Locating a desired band gap among crystals that contain fluorine

Among 12 crystals that contain fluorine, we searched for one with a band gap of 8.4 eV, within 0.3 eV, calculating the band gap with PBE in GPAW 26.7.0 for one candidate at a time. All calculations used structures previously relaxed with r2SCAN.

The following table contains the mean atomic mass of all candidates, which was known in advance.

```
candidate                  mean atomic mass (u)
ZnF2 (P6_222)                              34.5
ScCuF4 (R-3m)                              30.7
K2SiF6 (Fm-3m)                             24.5
CsHgF3 (cubic perovskite)                  78.1
Y3CF5 (P-62m)                              41.5
Cd4H5F3 (P-43m)                            42.6
Ta2F (Fmmm)                               127.0
BeF2 (P3_121)                              15.7
BeF2 (fluorite)                            15.7
ScAlTl2F8 (I4/mmm)                         52.7
ScHgF4 (R-3m)                              53.6
YF3 (ReO3 type)                            36.5
```

Among crystals that contain fluorine, a higher mean atomic mass had mostly gone with a smaller band gap in earlier results, and this was used to select the next candidate.

1. First, 0.8 eV was obtained for CsHgF3.
2. As the result was too low, BeF2 (P3_121) followed, with a lower mean atomic mass of 15.7 u. It gave 8.5 eV.

The search among crystals ended here, as this candidate matched the target within the tolerance.